# Search among cadmium-doped crystals for a given substitution energy

The search covers 11 cadmium-doped crystals and looks for a substitution energy of 0.77 eV within 0.10 eV. Each candidate is calculated in turn with PBE in VASP.

From earlier calculations, the candidates have the following values of change in volume per atom:

| candidate | crystal structure | defect | change in volume (%) |
|---|---|---|---|
| Pt | fcc | Cd-doped, cell of 27 atoms | 0.72 |
| GaInAs2 | R3m | Cd-doped, cell of 28 atoms | 1.08 |
| ZnHg2Te3 | Imm2 | Cd-doped, cell of 30 atoms | 1.38 |
| BaHg | CsCl type | Cd-doped, cell of 32 atoms | 0.24 |
| TiTaNbAl9 | Fmm2 | Cd-doped, cell of 36 atoms | 1.15 |
| YSc2N3 | C2/m | Cd-doped, cell of 24 atoms | 1.57 |
| Mg3Au | P6_3/mmc | Cd-doped, −0.8% biaxial strain in the (0001) plane, cell of 32 atoms | 0.14 |
| GaAlSb2 | R3m | Cd-doped, cell of 28 atoms | 1.02 |
| LuAl2GaO6 | R3 | Cd-doped, cell of 40 atoms | 2.92 |
| SrAl2Si2 | P-3m1 | Cd-doped, cell of 30 atoms | 1.19 |
| ZnAl3 | Cu3Au type | Cd-doped, cell of 32 atoms | 1.38 |

The choice is guided by earlier results for cadmium-doped crystals: a larger change in volume per atom there mostly comes with a higher substitution energy. Run 1: Cd-doped TiTaNbAl9, giving 1.25 eV. Since the value is too high, the next candidate is Cd-doped GaAlSb2, whose change in volume per atom is smaller (1.02 %). Result: 0.67 eV. The crystal therefore meets the target 0.77 eV, which completes the search.